At which biaxial strain in the (110) plane does the volume per atom of W (bcc) reach 15.79 Å³, within 0.02 Å³? We answer this with a series of PET-MAD-S 1.6 calculations in UPET 0.3.1. Runs were possible at -0.75, 0, +0.75 and +1.5 % and at no other settings, which limits the question to these points.

The first run, at 0 %, gives 15.94 Å³.

The value so far was too high. Because stretching a crystal usually gives it more volume, the next run used -0.75 %, which gave 15.79 Å³.

This lies within the tolerance, so the search ends here.